Among 10 crystals that contain arsenic, a crystal is sought whose transverse speed of sound is 3.199 km/s, within 0.050 km/s. Each candidate is calculated in turn with r2SCAN, using GPAW. The table below lists the volume per atom for each candidate, taken from earlier calculations.

| candidate | volume per atom (Å³) |
|---|---|
| BeSiAs2 (I-42d) | 19.022 |
| Zn3Al3As2PS3 (Cm) | 20.807 |
| Ga2CdPbAs4 (I-42m) | 26.171 |
| ZnSiAs2 (I-42d) | 21.452 |
| ZnGeAs2 (I-42d) | 22.474 |
| AlInAs2 (P3m1) | 25.524 |
| GaAlAs2 (I-42d) | 22.928 |
| AlIn2As3 (P3m1) | 26.483 |
| Al3As2P (I-4m2) | 22.124 |
| ZnSnAs2 (I-42d) | 25.168 |

For crystals that contain arsenic, previous results indicate that the transverse speed of sound is mostly lower where the volume per atom is larger. Candidates are chosen accordingly. Starting with AlIn2As3, the result is 2.576 km/s. Since the result is too low, GaAlAs2 is chosen next for its smaller volume per atom of 22.928 Å³. The result is 3.203 km/s. This crystal fulfils the requirement. No further candidates are examined.